At what thickness of a film with (11-20) faces does AlGaInN3 (P3m1) reach a mean nearest-neighbour distance of 1.9023 Å, to within 0.0010 Å? Calculations with PBE in VASP answer this. Only the settings 4.9, 6.6, 8.2 and 9.9 Å are available for runs.

Starting at 9.9 Å, the result is 1.9292 Å. With the first run at the end of the available range and its result too high, the search can only move one way. Next is 6.6 Å, which gives 1.9087 Å. The direction was right but the step too short. A run further on, at 4.9 Å, gives 1.9022 Å. The result lies within the tolerance, which ends the search after three runs.